The search covers 11 films that contain oxygen. Target: a minimum direct gap of 2.74 eV, within 0.10 eV. Each run is one PBEsol calculation in the unnamed plane-wave code for one candidate.

Each candidate's mean nearest-neighbour distance has been calculated before. The values are listed below.

```
candidate       crystal structure                   film  mean nearest-neighbour distance (Å)
Ag2O(111)                   Pn-3m                  8.1 Å                                 2.04
Li2O(001)                    Pnma                 11.7 Å                                 1.90
ZrO2(100)                       –  8 Å, O at the surface                                 2.02
ThTi2O6(010)                 C2/m                  5.7 Å                                 1.89
Al2In2S5O(100)                 C2                 13.6 Å                                 2.22
SbPO4(010)                 P2_1/m                 14.6 Å                                 1.65
Mg5Zn2O7(001)                C2/m                 13.2 Å                                 2.05
ZrTiO4(100)                Pmn2_1                  5.8 Å                                 1.84
La2O3(11-20)                P-3m1                  3.9 Å                                 2.23
Bi2SeO6(110)                 Ccce                  5.3 Å                                 1.87
SnO2(0001)                 P3_121                  6.3 Å                                 1.98
```

For films that contain oxygen, a larger mean nearest-neighbour distance mostly means a smaller minimum direct gap. We use this to choose the next candidate.

For SbPO4(010), the first candidate, the minimum direct gap is 3.80 eV. This is too high. So the next crystal should have a larger mean nearest-neighbour distance. We take ZrTiO4(100), with mean nearest-neighbour distance 1.84 Å. It gives 4.11 eV. For ZrTiO4(100), the value moved the wrong way. The mean nearest-neighbour distance alone does not decide the result. We continue. Since the result is too high, we choose a crystal with a larger mean nearest-neighbour distance. This is Ag2O(111), at 2.04 Å. Its result is 0.59 eV. A straight line through the last two results puts the target at a mean nearest-neighbour distance of about 1.92 Å. Of the remaining candidates, Li2O(001) comes nearest (1.90 Å). It gives 2.75 eV. So the search ends with this crystal, close enough to 2.74 eV.